The question here is at which strain along [110] under uniaxial stress the density of MgAuSn (half-Heusler) reaches 8.50 g/cm³, within 0.01 g/cm³. We answer it with PBEsol calculations in VASP 6.6.1. The settings we can run are -1.2, 0, +1.2 and +2.4 %, and those are the only ones available to us.

At 0 %, our first calculation comes out at 8.54 g/cm³.

The result is too high. It helps to recall that stretching a crystal usually lowers its density. Following that, we try +1.2 %, which gives 8.50 g/cm³.

That falls within the tolerance, so we are done.